Using Quantum ESPRESSO with PBEsol, 8 crystals that contain aluminium are screened one at a time for a formation energy of −1.779 eV/atom, within 0.060 eV/atom. For each candidate, the mean nearest-neighbour distance is already known from earlier calculations:

| candidate | mean nearest-neighbour distance (Å) |
|---|---|
| Al3InPd2 (Fmm2) | 2.63 |
| TiAlCuAg (P4mm) | 2.63 |
| Al3BSb2As2 (Pmm2) | 2.42 |
| Al2Cd3O6 (R3m) | 2.02 |
| Al5Ni (R-3c) | 2.70 |
| Al5BP6 (Cm) | 2.20 |
| ScAlN2 (Pmc2_1) | 1.94 |
| YAlGa2N4 (P-42m) | 1.97 |

Earlier results for crystals that contain aluminium show that those with a larger mean nearest-neighbour distance mostly have a higher formation energy. This guides the choice of candidates.

1. Starting with Al3InPd2 gives a formation energy of −0.486 eV/atom.
2. Next, Al2Cd3O6, picked for its smaller mean nearest-neighbour distance of 2.02 Å because the last value was too high. It returns −1.768 eV/atom.

This is the crystal the search was looking for, so it ends here.